### Search for the share of Sn replaced by Ge that gives Si3Sn (P3m1) a target lattice parameter a

For Si3Sn (P3m1), the share of Sn replaced by Ge is varied until the lattice parameter a equals 4.0171 Å within 0.0080 Å. All runs use PBEsol in the unnamed code. Calculations are possible at 0, 33.3, 66.7 and 100 % and at no other setting.

The search begins at 33.3 %, which gives 3.9641 Å. This is too low. With one run, the direction is not yet known, so a second run is made at 66.7 %, giving 3.9126 Å.

Wrong direction. The next run is made at 0 %, on the opposite side, and gives 4.0134 Å. The target is reached within the tolerance, and the search is stopped.